A target effective hole mass among crystals that contain silicon

Which of 9 crystals that contain silicon has an effective hole mass of 2.3 mₑ, within 0.1 mₑ? We calculated the effective hole mass for one candidate at a time with r2SCAN in the unnamed code.

For each candidate, the band gap from earlier calculations is as follows:

\begin{tabular}{lrr}
\hline
candidate & structure & band gap (eV) \\
\hline
Zn4SiGe3O12 & R3 & 2.9 \\
BeCu2SiSeS3 & Cm & 1.6 \\
SiGe2SnO8 & C2/m & 2.8 \\
GeSiC2 & P3m1 & 2.6 \\
SiC & wurtzite & 2.7 \\
SiC3O8 & C2 & 7.5 \\
Mg4TiSiO8 & F-43m & 5.2 \\
Si5PbN8 & R-3m & 1.5 \\
SiSnC2 & P3m1 & 2.0 \\
\hline
\end{tabular}

Among earlier results for crystals that contain silicon, those with a larger band gap mostly have a larger effective hole mass, which guides the choice here. We began with SiSnC2, which gives 0.5 mₑ. That is too low, so next is a crystal with a larger band gap: Mg4TiSiO8, at 5.2 eV. It gives 2.3 mₑ. This crystal matches the target of 2.3 mₑ, and the search stops.